Locating the biaxial strain in the (001) plane that yields the required minimum optical phonon frequency in Al2O3 (C2/m)

To find the biaxial strain in the (001) plane giving Al2O3 (C2/m) a minimum optical phonon frequency of 191.5 cm⁻¹ (tolerance 0.6 cm⁻¹), a series of PET-OMAD-S+D3(BJ) calculations was carried out in UPET. Runs can be carried out at 0, +1, +2 and +3 %, and nowhere in between.

The initial calculation, at +3 %, returns 181.9 cm⁻¹. A value below the target from the first run, taken at an end of the range, leaves only one direction open. Next in that direction is +2 %, with a result of 186.5 cm⁻¹. A linear estimate from the last two runs puts the target at roughly +0.9 %. The closest setting available is +1 %, and it gives 191.8 cm⁻¹. This meets the target within the tolerance, so the search is complete after three runs.